Question: which of the 13 films that contain silicon has a density of states near the Fermi level of 0.54 states/eV per atom, within 0.02 states/eV per atom? The density of states near the Fermi level is calculated with LDA in CP2K, one candidate at a time.

The table lists the mean nearest-neighbour distance of each candidate as obtained in earlier calculations.

```
candidate        crystal structure                     film  mean nearest-neighbour distance (Å)
NiSi(001)                    P2_13                    8.9 Å                                2.279
Co3Ni2Si10(100)               C2/m                   10.8 Å                                2.253
TiMoSi4(110)                  F222                    6.1 Å                                2.418
Ni3CuSiSn(001)                   –  13 Å, Si at the surface                                2.367
TiSi2(100)                    Fddd                    6.0 Å                                2.457
TiCoSi(100)                   Pnma                   12.1 Å                                2.306
Ti5Al2Si3(010)                   –   9 Å, Al at the surface                                2.464
Ti2SiGe(100)                  C2/m                    4.3 Å                                2.589
Si4C(100)                    I-4m2                    5.3 Å                                2.048
MoSiAs(001)                      –   8 Å, As at the surface                                2.589
Ni3Si2Ge(001)                    –   8 Å, Ge at the surface                                2.256
CoNiSi4(110)              I4_1/amd                    3.8 Å                                2.263
ZrTiSi2(100)                Pmn2_1                    7.4 Å                                2.470
```

Among films that contain silicon, a larger mean nearest-neighbour distance has mostly gone with a higher density of states near the Fermi level in earlier results. The choice of candidate follows this trend. The first candidate is Si4C(100). Its density of states near the Fermi level: 0.47 states/eV per atom. Below the target, so the choice moves to a larger mean nearest-neighbour distance. Co3Ni2Si10(100) (2.253 Å) gives 0.37 states/eV per atom. Result for Co3Ni2Si10(100): further from the target, against expectation from mean nearest-neighbour distance. The search continues nonetheless. Since the last result is too low, the next candidate has a larger mean nearest-neighbour distance: TiMoSi4(110), at 2.418 Å, giving 0.60 states/eV per atom. The last two results, joined by a straight line, place the target near a mean nearest-neighbour distance of 2.375 Å. Ni3CuSiSn(001), with 2.367 Å, comes nearest and gives 0.54 states/eV per atom. The target is 0.54 states/eV per atom, and this crystal meets it. Total: four runs.